## Setting the band gap of KAs2HO6 (P2_1/c) through the biaxial strain in the (100) plane

The aim here is to find the biaxial strain in the (100) plane that gives KAs2HO6 (P2_1/c) a band gap of 2.654 eV within 0.006 eV. All calculations were done with PBE in VASP 6.6.1. Only 0, +1.2, +2.4 and +3.6 % can be used as settings.

At +3.6 %, the first calculation yields 2.586 eV. The value from the first run, taken at an end of the range, was too low. The settings left to try all lie on the same side of it. Of these, +2.4 % is next, with a result of 2.597 eV.

Since the last step did not go far enough, I moved on to 0 % and obtained 2.704 eV. Drawing a straight line through the two most recent results puts the target at roughly +1.1 %. The nearest setting I can use is +1.2 %. It gives 2.652 eV. The value is within the tolerance, so the search was complete after four runs.